At which share of In replaced by B does the lattice parameter a of InAs (zinc blende) reach 5.9744 Å, within 0.0100 Å? Calculations with GFN1-xTB in tblite are used to answer this question. Calculations are available only at the following settings: 0, 3.7, 6.25 and 12.5 %.

A first calculation at 12.5 % yields 5.8877 Å.

Since the first run already used an extreme setting and its result came out too low, there was no choice about the direction of the next step. That step was 6.25 %, with a result of 5.9681 Å. With this result inside the tolerance, the search is complete after two runs.